## Screening crystals that contain vanadium for a chosen formation energy

Which of these 8 crystals that contain vanadium has a formation energy of -0.682 eV/atom? We accept anything within 0.090 eV/atom and check candidates one by one with HSE06 calculations in the unnamed code. The mean atomic mass is known for each crystal on the list:

| candidate | structure | mean atomic mass (u) |
|---|---|---|
| LaVO4 | I4_1/a | 42.3 |
| Nb2V2CN3 | P4mm | 42.7 |
| VMo3N4 | P-3m1 | 49.4 |
| TaVGe | I4/mmm | 101.5 |
| ZrTiVN3 | Imm2 | 38.7 |
| V7Ru | I4/mmm | 57.2 |
| ZrVW2N2 | Amm2 | 89.6 |
| MgV2O6 | C2/m | 24.7 |

For crystals that contain vanadium, earlier results suggest that a higher mean atomic mass mostly goes with a higher formation energy. That tells us which candidate to try.

Our first choice is VMo3N4, and we get -0.583 eV/atom. Too high. LaVO4, whose mean atomic mass is 42.3 u, is lower in mean atomic mass and gives -3.125 eV/atom. From the last two results, a straight line says we need a mean atomic mass of roughly 49.1 u. Among the remaining crystals, Nb2V2CN3 is nearest with 42.7 u. Its result is -0.873 eV/atom. Let's take stock after three runs. Going by the results so far and the rule we used to steer the search, the crystal we want should have a mean atomic mass between 42.7 u and 49.4 u. None of the candidates we haven't tried yet falls in that window, so the search ends here without a match. The closest we got was VMo3N4, at -0.583 eV/atom.